Tuning the volume per atom of GaIn2As2P (Cm) by strain along [001] under uniaxial stress

The question is at which strain along [001] under uniaxial stress the volume per atom of GaIn2As2P (Cm) reaches 25.309 Å³, within 0.010 Å³. Calculations with PBEsol in VASP answer it. Runs are available only at -1, -0.5, 0, +0.5 and +1 %.

The first run, at 0 %, gives 25.335 Å³. So far the result is too high. Because stretching a crystal usually gives it more volume, the search moved to -1 %. That run gave 25.216 Å³. The runs at -1 % and 0 % lie on either side of the target. The next setting, -0.5 %, lies between them. The result is 25.276 Å³. No setting meets the target of 25.309 Å³. The two neighbouring settings -0.5 % and 0 % give results on either side of it. Both miss the tolerance. The best available setting is 0 %, which gives 25.335 Å³. Linear interpolation puts the target near -0.22 %.